### Data on Li6BrF5 (P2/m): effective electron mass versus pressure

Calculations with rev-vdW-DF2 in CP2K were used to determine at which pressure the effective electron mass of Li6BrF5 (P2/m) comes to 0.778 mₑ, within 0.004 mₑ. Each structure entered these calculations after a prior relaxation with PBE. Runs are available at 0, 2, 4 and 6 GPa and at no other settings, which means the setting in question can only be one of these.

The initial run is made at 0 GPa and gives 0.725 mₑ. With the first run placed at an extreme setting and its result too low, the remaining choices all lay on one side of it. The search therefore continued with 4 GPa, and the result there was 0.781 mₑ. Since the value is within the tolerance, the search ends at this run, having used two runs in total. By interpolation between the runs, exactly 0.778 mₑ would fall at about 3.79 GPa.